A band gap of 4.192 eV, within 0.200 eV, is the target for a search among 14 crystals that contain bromine. Each candidate is calculated in turn with PBE in Quantum ESPRESSO. For each candidate, the mean nearest-neighbour distance has been obtained in earlier calculations. The values are as follows.

| candidate | mean nearest-neighbour distance (Å) |
|---|---|
| Na2BrCl (P4/mmm) | 2.94 |
| Li6Br3N (I4/m) | 2.15 |
| RbPbIBr2 (P4/mmm) | 3.28 |
| CsScPBr (R3m) | 2.92 |
| Cs2BaPbBr6 (P4/mmm) | 3.28 |
| LiBr (NiAs type) | 2.75 |
| CsKBrNO8 (I-4m2) | 1.77 |
| Mg2PBr (P3m1) | 2.59 |
| RbBr (rock salt) | 3.51 |
| Cs4BaBr6 (R-3c) | 3.40 |
| AgBr (zinc blende) | 2.73 |
| ScV2BrN2 (P-6m2) | 2.11 |
| SrHBr (P4/nmm) | 2.75 |
| Mg4CBr4 (I4/mmm) | 2.59 |

The choice is guided by earlier results for crystals that contain bromine, in which a larger mean nearest-neighbour distance mostly came with a larger band gap.

The band gap of Mg4CBr4, taken first, comes out as 0.904 eV.

A larger mean nearest-neighbour distance is sought because the last value is too low. The candidate RbBr (3.51 Å) is taken and gives 4.192 eV.

This result is close enough to 4.192 eV, and the crystal is taken as the one sought. In total, two runs were made.